Among 13 crystals of space group I-4, a band gap of 1.923 eV (tolerance 0.100 eV) is sought. Each candidate is calculated in turn with HSE06 using VASP. Geometries were taken from a prior relaxation with r2SCAN. The mean atomic mass of each candidate is already known and is listed below.

```
candidate,mean atomic mass (u)
Zn2GeSnAs4,77.7
CuAuRe2O8,63.4
Hg2GeSnP4,89.6
Mg4BeSe5,50.1
ZnCdSn2As4,89.4
MgAg2GeSe4,78.6
Be2GeSnSb4,87.1
Zr2GeSnO8,41.8
Al4GaAs5,55.2
AlAgSiSe4,68.4
ZnCu2GeS4,49.2
Cu2ZnSnS4,54.9
InCuGeSe4,81.0
```

In earlier results for crystals of space group I-4, the band gap is mostly smaller when the mean atomic mass is higher. This is used to choose the next candidate. The search starts with MgAg2GeSe4, which gives 1.580 eV. This is too low, so the next candidate has a lower mean atomic mass: Zn2GeSnAs4, with 77.7 u. It gives 0.891 eV. With Zn2GeSnAs4, the result went the wrong way, so the mean atomic mass is not all that counts. The search goes on from here. Since the value is below the target, a candidate with a lower mean atomic mass follows: CuAuRe2O8, at 63.4 u. Result: 1.889 eV. This crystal meets the criterion, so no further candidates are checked.